For ZrTiGe2 (Amm2), we want a strain normal to the plane of 0.8 % (within 0.2 %) and ask which biaxial strain in the (001) plane gives it. Calculations with PET-MAD-S 1.6 in UPET 0.3.1 were used to find out. Our choice was restricted to the settings we could actually run, which were -2, -1, +1 and +2 %.

We started at -2 % and got 1.5 %. So far the value is too high. We know that a crystal that is stretched in a plane usually gets thinner across it, so the next step was +1 %, which gave -0.9 %.

From a straight line through the last two runs we expect the target at about -1.1 %. The nearest setting is -1 %, giving 0.8 %. This meets the target of 0.8 % within the tolerance, which ends the search.